Calculations with PBEsol in GPAW were used to find the thickness of a film with (001) faces at which the surface energy of AlAu2 (I4/mmm) is 1.400 J/m², within 0.008 J/m². The setting can only take the values 4.4, 8.8, 13.1 and 17.5 Å.

At 4.4 Å the result is 1.288 J/m². Too low at the extreme setting means the remaining settings are all on one side. The next run uses 13.1 Å and returns 1.437 J/m². With the target between the values at 4.4 Å and 13.1 Å, a run at 8.8 Å gives 1.400 J/m². That is within the tolerance of the target, so the search stops here after three runs.